The biaxial strain in the (001) plane at which Bi4Te3S3 (R3m) reaches a target density

For Bi4Te3S3 (R3m), we search for the biaxial strain in the (001) plane that gives a density of 7.40 g/cm³, within 0.01 g/cm³, using PBE+D3(BJ) as implemented in VASP. We compute this quantity only at 0, +1.5, +3 and +4.5 %.

The search begins at 0 %, which yields 7.49 g/cm³. Because stretching a crystal usually lowers its density and the present value is too high, we choose +3 % as the next setting. It gives 7.31 g/cm³. A straight line through the last two runs reaches the target at about +1.5 %. The nearest available setting, +1.5 %, gives 7.39 g/cm³. The value at +1.5 %, 7.39 g/cm³, satisfies the target, so we stop after three runs.

The complete set of runs, in the order we ran them, is as follows.

```
strain (%),density (g/cm³)
0,7.49
3,7.31
1.5,7.39
```